The question addressed by these PET-MAD-S 1.6+D3(BJ) calculations in UPET 0.3.1 is at which strain along [001] under uniaxial stress the volume per atom of YTaBr2Cl6 (P1) equals 29.22 Å³, within a tolerance of 0.01 Å³. Only the settings -0.5, 0, +0.5 and +1 % were available for the runs.

The first run, at 0 %, gives 29.16 Å³.

At this point the result is too low. It is known that stretching a crystal usually gives it more volume. This points the search toward +1 %, where the value is 29.28 Å³.

According to a straight line through the previous two runs, the target lies at about +0.50 %. At +0.5 %, the setting closest to this, the calculation gives 29.22 Å³.

The result lies within the tolerance, and the search is complete after three runs.